This search covers 11 films that contain scandium and targets a minimum direct gap of 2.865 eV within 0.070 eV. The minimum direct gap is calculated for each candidate in turn, with r2SCAN in the unnamed code. The table below lists the mean nearest-neighbour distance for every candidate, taken from earlier calculations.

```
candidate          crystal structure                     film  mean nearest-neighbour distance (Å)
ScInO3(11-20)                    R3c                   10.9 Å                                2.050
ScZrTaO6(100)                 P4_2nm                    7.2 Å                                1.956
Sc3Al2N5(100)                   C2/m                    3.5 Å                                1.982
ScVO4(001)                    I4_1/a                    7.9 Å                                1.786
ScAl6In2N9(11-20)                  –  10 Å, Sc at the surface                                1.897
YSc2In2N5(010)                  Imm2                    9.2 Å                                2.263
Y2Sc3In5N10(010)                   –    8 Å, Y at the surface                                2.215
Sc2AlInN4(11-20)                R-3m                    6.3 Å                                2.025
ScInCdO4(11-20)                  R3m                    3.4 Å                                2.045
Sc2AlCu3O6(11-20)                  –  10 Å, Al at the surface                                1.855
Sc3GaIn2N6(010)                 C2/m                   14.4 Å                                2.157
```

Since earlier results for films that contain scandium mostly pair a larger mean nearest-neighbour distance with a smaller minimum direct gap, we choose candidates accordingly.

1. The first result, for Sc3GaIn2N6(010), is 1.004 eV.
2. The value is too low, and ScAl6In2N9(11-20), having a smaller mean nearest-neighbour distance of 1.897 Å, is therefore examined. It gives 1.991 eV.
3. Since the value falls short, we try ScVO4(001), whose mean nearest-neighbour distance is smaller at 1.786 Å. It gives 2.818 eV.

The search ends here, since this crystal is the one that matches 2.865 eV.